**Screening crystals that contain magnesium by band gap**

The task is to find, among 16 crystals that contain magnesium, the one with a band gap of 3.959 eV within 0.100 eV. Calculations with PBEsol in VASP 6.6.1 treat the candidates one by one.

For each candidate, the formation energy is already known from earlier calculations:

```
candidate	structure	formation energy (eV/atom)
MgHfO3	Cmce	-3.2406
MgHgSb	half-Heusler	-0.0350
K2Mg2SbP	P4mm	-0.5973
Mg4TeSe3	R3m	-1.0997
MgZn3S4	P3m1	-0.9515
Mg2ZrGeN4	Cm	-0.6321
Mg2Ga3InO8	R-3m	-2.1574
MgZnAs2O7	C2	-1.6501
BaMgFeH6	F-43m	-0.3188
Mg3Zn2CdS6	C2	-1.0698
Mg2ZnCdHg2Te6	Pmm2	-0.4339
Mg3BeO4	I-42m	-2.6535
MgTaPt2	P4/mmm	-0.7562
Mg7Zn	P-6m2	0.0072
MgZn2Hg2Te3S2	Pm	-0.4046
MgZn5Te3S3	P3m1	-0.6460
```

For crystals that contain magnesium, earlier results link a higher formation energy to a smaller band gap in most cases. The choice of the next candidate follows this trend.

1. The first candidate is Mg2ZrGeN4. Its band gap is 0.174 eV.
2. That is too low, so the next candidate has a lower formation energy: Mg3BeO4, with a formation energy of −2.6535 eV/atom. It gives 3.900 eV.

This crystal meets the target of 3.959 eV, so no further candidate follows.